Sought: a crystal, out of 9 crystals that contain tin, whose electronic permittivity is within 0.20 of 4.24. Method: r2SCAN+D3(BJ). Program: the unnamed code. One candidate per run. Values of the minimum direct gap from earlier calculations are given for each candidate in the table below.

| candidate | structure | minimum direct gap (eV) |
|---|---|---|
| SnO2 | Pbcn | 2.16 |
| SnSeS | P-3m1 | 1.60 |
| BaNaAgSnSe4 | C2 | 1.57 |
| SnO2 | rutile | 1.84 |
| Ba2SnO4 | I4/mmm | 3.88 |
| SnSeS | P3m1 | 1.79 |
| MgSnO3 | R-3 | 3.79 |
| SnSiO4 | Cmmm | 3.11 |
| SnAs2H22C16Br6F2 | P-1 | 2.34 |

Among crystals that contain tin, a larger minimum direct gap mostly goes with a lower electronic permittivity, according to earlier results. The choice of the next candidate follows this trend.

1. Starting with SnSiO4 gives 3.72.
2. The result is too low. SnO2 (Pbcn), with a smaller minimum direct gap of 2.16 eV, follows and gives 4.18.

The target of 4.24 is met by SnO2 (Pbcn), at 4.18. Total: two runs.